We looked for the biaxial strain in its plane that brings the band gap of GaTlS2 (single layer) to 2.077 eV (tolerance 0.009 eV), calculating with HSE06@PBE in GPAW 26.7.0. The crystal structures had been relaxed beforehand with PBEsol. Calculations can only be run at the following settings: -1, 0, +1 and +2 %.

A first calculation at +2 % yields 1.942 eV.

Starting from an extreme setting gave a value below the target. That leaves only the settings on one side, and +1 % comes next, at 2.026 eV.

Drawing a straight line through the last two results suggests about +0.4 %. The nearest setting we can use is 0 %, giving 2.079 eV.

That falls within the tolerance, which ends the search after three runs.